At what strain along [0001] under uniaxial stress does the minimum direct gap of LuF3 (P-3c1) reach 8.160 eV, within 0.006 eV? We answer this with PBE+D3 calculations in CP2K. The crystal structures were relaxed beforehand with a different method, PBEsol. Keep the available settings in mind. They are 0, +1.2, +2.4 and +3.6 %, and nothing in between.

Our first setting is 0 %. It gives 8.189 eV.

Since the first setting was at the end of the list and gave a value that is too high, the remaining settings all lie on one side. We take +2.4 %. The result is 8.118 eV.

The linear estimate from the last two runs is about +1.0 %. The nearest setting is +1.2 %. There we get 8.157 eV.

The search ends here, after three runs, since this result meets the target within the tolerance.

The following table sums up the runs. Rows follow the order in which they were made.

| strain (%) | minimum direct gap (eV) |
|---|---|
| 0 | 8.189 |
| 2.4 | 8.118 |
| 1.2 | 8.157 |